### Crystals of space group P2/m that contain sulfur screened for a target volume per atom

We search 13 crystals of space group P2/m that contain sulfur for a volume per atom of 16.97 Å³, within 0.50 Å³. Each candidate needs its own calculation. These use LDA in VASP 6.6.1. For all candidates, the mean atomic mass is known in advance. It is listed below.

| candidate | mean atomic mass (u) |
|---|---|
| Sb4Te3S3 | 97 |
| TaPtS4 | 84 |
| FeNiS4 | 40 |
| TiSnSe2S2 | 65 |
| Bi4Te3S3 | 131 |
| HfV2MoS8 | 53 |
| ScCdS2Cl | 51 |
| HfTaV2S8 | 60 |
| FeRuS4 | 48 |
| ZrSnS4 | 56 |
| LiGaSeS | 47 |
| Bi4Se3S3 | 117 |
| SiSeS | 46 |

Earlier results for crystals of space group P2/m that contain sulfur show a trend. Those with a higher mean atomic mass mostly have a larger volume per atom. We use this to choose the next candidate.

The first calculation is for ZrSnS4. It gives 21.52 Å³.

This is too high. So we pick a crystal with a lower mean atomic mass: FeNiS4, with 40 u. It gives 13.45 Å³.

The last two results give a linear estimate. The target should lie at a mean atomic mass of about 47 u. Among those left, LiGaSeS is closest at 47 u. It yields 16.99 Å³.

The tolerance is met. We have found the crystal we were looking for.